FePd (CsCl type): setting the lattice parameter a by means of the pressure

To determine the pressure at which FePd (CsCl type) attains a lattice parameter a of 2.9556 Å, within 0.0010 Å, a series of LDA calculations was carried out in GPAW. Only the settings 0, 1.5, 3 and 4.5 GPa can be examined, as the runs are restricted to these values.

Starting at 0 GPa, the calculation gives 2.9659 Å. Because pressure usually shortens the lattice parameters, a result that is too high points to the side of the range where 3 GPa lies, and the run at that setting gave 2.9516 Å. According to a linear estimate from the last two runs, the target lies near 2.2 GPa. At 1.5 GPa, the nearest setting available, the calculation yields 2.9585 Å. No available setting meets the target of 2.9556 Å within the tolerance. It falls between the results of the adjacent settings 1.5 GPa and 3 GPa, of which 1.5 GPa comes closest with 2.9585 Å. Linear interpolation between them places the target at roughly 2.1 GPa.

The runs described above are listed in the following table in the order in which they were carried out.

```
pressure (GPa)	a (Å)
0	2.9659
3	2.9516
1.5	2.9585
```